The aim is a density of 6.439 g/cm³ for CrAgTe2 (R3m), within 0.010 g/cm³, and the setting to vary is the biaxial strain in the (0001) plane. Each run is a PBE calculation in the unnamed plane-wave code. Runs are possible at 0, +1, +2 and +3 %, and at no other settings.

At 0 % I obtain 6.503 g/cm³.

So far the result is too high, and I know that stretching a crystal usually lowers its density. That points me to +1 %. It gives 6.436 g/cm³. This is close enough to the target of 6.439 g/cm³, and the search ends after two runs.